We searched among 11 crystals that contain oxygen for one with a band gap of 3.653 eV, within 0.200 eV, calculating the band gap with LDA in VASP 6.6.1 for one candidate at a time. Values of the formation energy for all candidates are available from earlier calculations and are listed below.

| candidate | formation energy (eV/atom) |
|---|---|
| ZrHf2NbO8 (Pmm2) | -3.65 |
| Ba6Na2BiSbO12 (R-3) | -2.52 |
| SrAu2O4 (I4_1/a) | -1.45 |
| La3YO6 (P3m1) | -3.82 |
| LiBO2 (P3m1) | -2.40 |
| TaSbO5 (I4mm) | -2.19 |
| InAuO (Cmme) | -0.40 |
| BaCaRu2O6 (I-42m) | -2.18 |
| LaScAl2O6 (R32) | -3.66 |
| SrCaRu2O6 (Imm2) | -2.21 |
| ZrWO5 (Cc) | -2.99 |

Earlier results for crystals that contain oxygen show that those with a higher formation energy mostly have a smaller band gap, and this trend guided the choice among the candidates. The first candidate, SrAu2O4, gives a band gap of 1.618 eV. This is below the target, so we turned to a crystal with a lower formation energy, namely Ba6Na2BiSbO12 (-2.52 eV/atom), which gives 2.224 eV. As the value lies below the target, the search continued with ZrHf2NbO8, which has a lower formation energy of -3.65 eV/atom and gives 0.000 eV. The result for ZrHf2NbO8 did not follow the expected trend and moved away from the target, a reminder that the formation energy is not all that matters. The search went on from there. As the value lies below the target, the search continued with La3YO6, which has a lower formation energy of -3.82 eV/atom and gives 3.787 eV. This candidate is accordingly the crystal in question, which brought the search to an end.